For WMoTe3S (P3m1), the question is which biaxial strain in the (0001) plane gives a density of 7.978 g/cm³, to within 0.030 g/cm³. It is answered with rev-vdW-DF2 calculations in VASP 6.6.1. Runs can be performed only at -2.4, -1.2, 0, +1.2 and +2.4 %.

The search starts at 0 %, which gives 8.262 g/cm³.

The value so far is too high. Since stretching a crystal usually lowers its density, the next setting is +2.4 %, which gives 7.986 g/cm³. The result is close enough to the target, and no further runs are needed.